Matching a wanted density within a set of crystals of space group P4/mmm that contain tellurium

The target is a density of 5.416 g/cm³, within 0.080 g/cm³, and the candidates are 12 crystals of space group P4/mmm that contain tellurium. Calculations with PBE in VASP are run for one of them at a time.

The table below lists the known mean atomic mass of each candidate.

<table>
<tr><th>candidate</th><th>mean atomic mass (u)</th></tr>
<tr><td>In3Mo3Te</td><td>108.6</td></tr>
<tr><td>Ge3SnTe4</td><td>105.9</td></tr>
<tr><td>Sn2TeSe</td><td>111.0</td></tr>
<tr><td>Pb4Te3Se</td><td>161.3</td></tr>
<tr><td>ScSbTe3</td><td>109.9</td></tr>
<tr><td>InTe4</td><td>125.0</td></tr>
<tr><td>In4TeS</td><td>103.2</td></tr>
<tr><td>P2Te</td><td>63.2</td></tr>
<tr><td>ScBiTe3S</td><td>111.5</td></tr>
<tr><td>GeSnTe2</td><td>111.6</td></tr>
<tr><td>GeSn3Te4</td><td>117.4</td></tr>
<tr><td>MoTe5</td><td>122.3</td></tr>
</table>

In earlier results for crystals of space group P4/mmm that contain tellurium, the mean atomic mass and the density mostly rise together: a higher mean atomic mass tends to come with a higher density. This informs which candidate we take.

1. First we calculate Ge3SnTe4 and obtain 6.134 g/cm³.
2. We are above the target, so we move to a lower mean atomic mass and take In4TeS (103.2 u). The result is 5.433 g/cm³.

This is the crystal we were looking for, and the search ends here.